We search 13 crystals that contain nitrogen for one with a density of 7.784 g/cm³, within 0.300 g/cm³, and calculate each candidate in turn with TPSS in VASP. The following table gives the mean atomic mass, known in advance, for each candidate.

| candidate | structure | mean atomic mass (u) |
|---|---|---|
| Li5HfAs2N | P4/mmm | 42 |
| NbV2N3 | P-62m | 39 |
| YScInN3 | P3m1 | 48 |
| GaIn2N3 | I4/mmm | 57 |
| TaN | wurtzite | 97 |
| VN | zinc blende | 32 |
| ZrHf2CN | R3m | 95 |
| MoN | P6_3mc | 55 |
| Al2InAsN2 | P3m1 | 45 |
| Ta3Nb2VN6 | P31m | 72 |
| B2SbN | R3m | 39 |
| TaNbN2 | Imm2 | 75 |
| ZnSnN2 | R-3m | 53 |

Earlier results for crystals that contain nitrogen show that those with a higher mean atomic mass mostly have a higher density. We use this to guide the choice. We begin with TaNbN2 and obtain a density of 11.371 g/cm³. Since the value is too high, we try Al2InAsN2, which has a lower mean atomic mass (45 u). It gives 4.680 g/cm³. From the last two points, a straight line gave about 59 u for the mean atomic mass at the target. GaIn2N3, with 57 u, was nearest among those left and gave 7.923 g/cm³. The search therefore ends with this crystal as the one we are looking for.